Finding a specified bulk modulus among crystals of three elements

Among 10 crystals of three elements, we seek one whose bulk modulus equals 68.63 GPa within 5.00 GPa. The bulk modulus is computed with r2SCAN in VASP, for a single candidate per run.

The following table gives, for each candidate, the volume per atom as found in earlier calculations.

```
candidate                   volume per atom (Å³)
MgNi2Sb (Heusler)                           14.3
NbCu3S4 (I-42m)                             18.7
AlIn3O4 (Amm2)                              16.8
NbAl6Mo (Cmmm)                              15.3
CsPbBr3 (cubic perovskite)                  41.4
Mg3CuO4 (Pm-3m)                              9.2
Pb2SeS (C2/m)                               28.0
Ga2AsP (Pmn2_1)                             21.4
LaNbO3 (cubic perovskite)                   13.3
Hg2SeS (P-4m2)                              27.9
```

Among crystals of three elements, a larger volume per atom mostly goes with a lower bulk modulus, as earlier results show. We use this to choose which candidate to calculate.

The first calculation, for MgNi2Sb, gives 128.96 GPa. That is too high, so a crystal with a larger volume per atom is next: Ga2AsP, with a volume per atom of 21.4 Å³. It gives 81.04 GPa. The result is above the target. We therefore choose a candidate with a larger volume per atom, namely Hg2SeS (27.9 Å³), and obtain 53.51 GPa. Here the search is closed with a negative result. The wanted crystal, aimed at 68.63 GPa, should have a volume per atom from 21.4 Å³ to 27.9 Å³, judging by the guiding rule and the data at hand. No untried candidate has a volume per atom there. Of all three runs, the one closest to the goal gave 81.04 GPa for Ga2AsP.